Value of the biaxial strain in the (0001) plane for a chosen maximum zone-centre phonon frequency without LO shift in MoN (WC type)

The task is to find the biaxial strain in the (0001) plane at which MoN (WC type) has a maximum zone-centre phonon frequency without LO shift of 478.1 cm⁻¹, within 1.0 cm⁻¹, using r2SCAN in VASP. Calculations are available only at the following settings: 0, +0.8, +1.6 and +2.4 %.

A first run is made at 0 %. It gives 502.0 cm⁻¹. Because the first setting lay at the limit of the range and the value came out too high, only one side is left to search. The run at +0.8 % gives 495.4 cm⁻¹. Drawing a straight line through the last two results puts the target near +2.90 %. At +2.4 %, the nearest setting, the value is 478.0 cm⁻¹. With this value inside the tolerance, the search is complete after three runs.

The complete sequence of runs is summarised below.

| strain (%) | max. phonon at Γ, no LO shift (cm⁻¹) |
|---|---|
| 0 | 502.0 |
| 0.8 | 495.4 |
| 2.4 | 478.0 |